# Volume per atom of MgGaAgPt (F-43m) as a function of pressure

The aim was to find the pressure that brings the volume per atom of MgGaAgPt (F-43m) to 15.6 Å³, within 0.1 Å³. I calculated it with PBE in VASP. Calculations are possible at 0, 2, 4 and 8 GPa only, and at no other setting.

At 0 GPa, the first run gives 16.6 Å³.

So far the value is too high. Since pressure lowers the volume per atom, I moved to 2 GPa, which gives 16.3 Å³.

Taking the last two runs and joining them by a straight line gives about 6.7 GPa for the target. Running 8 GPa, the closest available, gives 15.6 Å³.

I accepted this value, since it lies within the tolerance, and made no further runs.